I ask which of 13 crystals of three elements has a volume per atom of 10.3 Å³, within 0.6 Å³, and calculate the volume per atom for one candidate at a time with PBE in the unnamed code. The mean atomic mass of each candidate is already known and is listed below.

```json
[
  {"candidate": "MnCdSe2 (I4_1/amd)", "mean atomic mass (u)": 81},
  {"candidate": "LaMg2In9 (P-3m1)", "mean atomic mass (u)": 102},
  {"candidate": "MoSn3S8 (R-3m)", "mean atomic mass (u)": 59},
  {"candidate": "MgGeN2 (Pna2_1)", "mean atomic mass (u)": 31},
  {"candidate": "YSc2F9 (P-3m1)", "mean atomic mass (u)": 29},
  {"candidate": "TiW5N6 (P-31m)", "mean atomic mass (u)": 88},
  {"candidate": "ScTi2V (Pmm2)", "mean atomic mass (u)": 48},
  {"candidate": "ScBO3 (R-3c)", "mean atomic mass (u)": 21},
  {"candidate": "MnRh2Sn (Heusler)", "mean atomic mass (u)": 95},
  {"candidate": "K2SiF6 (Fm-3m)", "mean atomic mass (u)": 24},
  {"candidate": "Zr8CN7 (C2/m)", "mean atomic mass (u)": 52},
  {"candidate": "InRuSn4 (I4/mcm)", "mean atomic mass (u)": 115},
  {"candidate": "Cd2TeS (P4/mmm)", "mean atomic mass (u)": 96}
]
```

For crystals of three elements, earlier results show that a larger volume per atom mostly comes with a higher mean atomic mass. This guides my choice among the candidates.

I start with MgGeN2 and obtain 12.1 Å³. The value exceeds the target. Next comes ScBO3, with a lower mean atomic mass of 21 u, and it gives 10.3 Å³. The search is complete after two runs, since this is the crystal sought.